Goal: find a crystal among 12 crystals of two elements with a Debye temperature of 503.14 K ± 10.00 K. Each candidate gets its own PBEsol run in VASP. From earlier calculations, the volume per atom of each candidate is already known:

| candidate | structure | volume per atom (Å³) |
|---|---|---|
| NbSe | NiAs type | 17.27 |
| AuSn | NiAs type | 22.54 |
| VSi2 | P6_222 | 12.45 |
| Ge3Sn | P-4m2 | 25.65 |
| LaH2 | fluorite | 14.57 |
| TaP | WC type | 15.50 |
| TiO2 | I4_1/amd | 11.35 |
| MgCd | R-3m | 21.26 |
| LiI | rock salt | 25.70 |
| HfO2 | fluorite | 10.54 |
| AuPt7 | Fm-3m | 15.23 |
| Pt3Ge | Cu3Au type | 15.00 |

The choice leans on earlier results for crystals of two elements, where a larger volume per atom has mostly meant a lower Debye temperature. First candidate: NbSe. Its Debye temperature comes out at 409.50 K. Too low. Going to a smaller volume per atom, I picked LaH2 (14.57 Å³), which gives 339.01 K. With LaH2, the result moved off target despite its volume per atom. The search goes on. As the result is too low, HfO2 is calculated next, its volume per atom of 10.54 Å³ being smaller. It yields 501.57 K. That matches the target of 503.14 K, and the search is done after three runs.